Searching crystals of space group R3m that contain selenium for a given maximum zone-centre phonon frequency without LO shift

To find which of 8 crystals of space group R3m that contain selenium reaches a maximum zone-centre phonon frequency without LO shift of 275.6 cm⁻¹ (within 9.0 cm⁻¹), I calculated candidates one after the other using rev-vdW-DF2 in Quantum ESPRESSO 7.5.

Below is the mean atomic mass of each candidate, which was known beforehand.

| candidate | mean atomic mass (u) |
|---|---|
| BiSbSe3 | 114 |
| In2SeS | 85 |
| Ga2TeSe | 87 |
| InSe | 97 |
| Al2SeS | 41 |
| MoSe2 | 85 |
| In2TeSe | 109 |
| Al2TeSe | 65 |

Among crystals of space group R3m that contain selenium, a higher mean atomic mass has mostly gone with a lower maximum zone-centre phonon frequency without LO shift in earlier results. That steered which candidate I picked next.

Starting with BiSbSe3, I got a maximum zone-centre phonon frequency without LO shift of 189.7 cm⁻¹. The value was below the target. Going to a lower mean atomic mass meant InSe, at 97 u, which gave 217.2 cm⁻¹. A straight line through the last two results puts the target at a mean atomic mass of about 61 u. Of the candidates left, Al2TeSe comes nearest (65 u), and it gave 435.2 cm⁻¹. Going by a straight line through the last two results, a mean atomic mass of about 88 u should hit the target. That made Ga2TeSe, with 87 u, the next choice, and it gave 280.7 cm⁻¹. This one fits, and the search ended after four runs.